**A search among crystals of two elements for a given minimum optical phonon frequency**

Which of 15 crystals of two elements has a minimum optical phonon frequency of 336 cm⁻¹, within 10 cm⁻¹? To find out, we calculate the minimum optical phonon frequency of one candidate after another with LDA in CP2K 2026.2.

The table below gives the bulk modulus of the candidates, as obtained in earlier calculations.

\begin{tabular}{lr}
\hline
candidate & bulk modulus (GPa) \\
\hline
In2Te5 (I4/m) & 23.1 \\
MoTe2 (P6\_3/mmc) & 44.4 \\
Ag3Hg (Cu3Au type) & 125.2 \\
InSe (P6\_3/mmc) & 29.0 \\
CdO (wurtzite) & 110.5 \\
Cu2C (antifluorite) & 219.6 \\
AlP (wurtzite) & 88.6 \\
SnC7 (P-43m) & 303.0 \\
Sc2Se3 (P-3m1) & 35.7 \\
Si3Ge (P2/m) & 91.4 \\
Sb2S3 (R-3m) & 48.9 \\
Sc2Se3 (R-3m) & 39.0 \\
CoBi (NiAs type) & 127.4 \\
BN (R3m) & 139.9 \\
CoGe2 (fluorite) & 144.4 \\
\hline
\end{tabular}

The choice of candidates is guided by earlier results for crystals of two elements, in which a higher bulk modulus mostly came with a higher minimum optical phonon frequency. For CoBi, the first crystal calculated, the result is 110 cm⁻¹. To bring the value up, we go to a higher bulk modulus. The candidate Cu2C, at 219.6 GPa, gives 225 cm⁻¹. Since the value is too low, the next candidate is SnC7, with a higher bulk modulus of 303.0 GPa. Its result is 336 cm⁻¹. The search is complete after three runs, with this crystal as the result.